Using GPAW 26.7.0 and PBEsol, we sought the thickness of a film with (001) faces at which the mean nearest-neighbour distance of GaPd2 (Pnma) comes to 2.505 Å, with a tolerance of 0.001 Å. No setting other than 3.9, 7.8, 11.7 and 15.6 Å can be run.

Starting at 7.8 Å, we obtain 2.514 Å. The value is too high. With only one point, the direction is unclear, so we try 3.9 Å, which gives 2.504 Å. The result is within tolerance, which ends the search after two runs.